This search concerns GaP (zinc blende). We want its birefringence to come to -0.0335, within 0.0030, by choosing the strain along [001] under uniaxial stress. Each setting is calculated with r2SCAN in the unnamed plane-wave code. The calculations can be done only at -1.6, -0.8, 0, +0.8 and +1.6 %.

We begin with 0 %. This gives 0.0000.

This value is too high. One run does not show which way to go. So we make a second run at +1.6 %. It gives 0.0314.

A linear estimate from the last two runs points to about -1.71 %. We take the nearest setting, -1.6 %. The result is -0.0320.

This result matches -0.0335 within the tolerance. So the search is complete.

Every run from this section appears in the following table. The rows follow the order of the runs.

| strain (%) | birefringence, extraordinary less ordinary index |
|---|---|
| 0 | 0.0000 |
| 1.6 | 0.0314 |
| -1.6 | -0.0320 |